Among 14 crystals of space group Cm, we look for one with a maximum zone-centre phonon frequency without LO shift of 369 cm⁻¹, to within 20 cm⁻¹. Calculations use MACE-MPA-0 in MACE 0.3.16, one candidate per run.

The table below gives the known mean atomic mass of every candidate.

```
candidate	mean atomic mass (u)
K3TaNb2O9	41.9
TaSi5SnC5	41.7
Ga12BiSb4AsP6	74.7
TiNbMo2N4	48.6
Al3InCd2O8	39.2
MnFe5Ge2Sn2	71.7
Al5CoIr	55.2
CoNi3Pt2	104.2
InCoAgSe3	86.4
Al3BiO6	38.6
MgZn3Cd3O7	47.8
GaCd2CuSe4	84.2
AlGa3In2N6	45.8
Ru8Si7Ge	67.4
```

The choice is guided by earlier results for crystals of space group Cm, where a higher mean atomic mass mostly went along with a lower maximum zone-centre phonon frequency without LO shift.

First up is AlGa3In2N6, which gives 704 cm⁻¹. The value is above the target. A higher mean atomic mass is therefore sought, and MnFe5Ge2Sn2 (71.7 u) is calculated next, giving 212 cm⁻¹. The linear estimate from the last two results points to a mean atomic mass near 63.4 u. The nearest remaining crystal is Ru8Si7Ge (67.4 u), which gives 383 cm⁻¹. That matches the target within the tolerance. This crystal is the one we were looking for.